We look for a crystal among 8 point defects in crystals that contain molybdenum whose change in volume per atom is 1.1 %, within 0.1 %. The change in volume per atom is calculated with PBE+D3(BJ), using VASP 6.6.1, for one candidate after the other.

The distance to the site's neighbours of each candidate is known from earlier calculations and is listed below.

| candidate | crystal structure | defect | mean distance to neighbours (Å) |
|---|---|---|---|
| NbMo3S8 | Pmm2 | In-doped, cell of 24 atoms | 2.56 |
| Mo2SeS3 | P3m1 | 8.33% Sb | 2.72 |
| NbMoSe4 | P-6m2 | V-doped, cell of 24 atoms | 2.49 |
| VMoSe2S2 | P3m1 | P-doped, cell of 24 atoms | 2.42 |
| WMoTe2Se2 | P3m1 | Br-doped, cell of 24 atoms | 2.62 |
| W3MoSe8 | Pmm2 | 6.25% Br | 2.62 |
| TaMoS4 | P-6m2 | Re-doped, cell of 24 atoms | 2.40 |
| WMoS4 | Pmma | Re-doped, cell of 24 atoms | 2.40 |

We can narrow the search with a trend seen in earlier results for point defects in crystals that contain molybdenum: those with a larger distance to the site's neighbours mostly also have a larger change in volume per atom.

A first calculation for W3MoSe8 with 6.25% Br gives -0.2 %. Since the result is below the target, we look for a larger distance to the site's neighbours. Mo2SeS3 with 8.33% Sb, at 2.72 Å, gives 1.1 %. The search ends here, as this crystal matches what we were looking for.